# Choosing the biaxial strain in the (001) plane for a wanted volume per atom of AgHgAsS3 (Cc)

Which biaxial strain in the (001) plane brings the volume per atom of AgHgAsS3 (Cc) to 23.775 Å³, within 0.030 Å³? PBE calculations in GPAW 26.7.0 give the answer. We can run at -1, -0.5, 0, +0.5 and +1 % only.

A first run at 0 % yields 23.632 Å³. Stretching a crystal usually gives it more volume. With the current value too low, the next setting is +1 %, which yields 23.898 Å³.

From the last two runs, a straight line points to about +0.54 %. Running at the nearest setting, +0.5 %, gives 23.765 Å³. This is within tolerance of the target, so the search ends.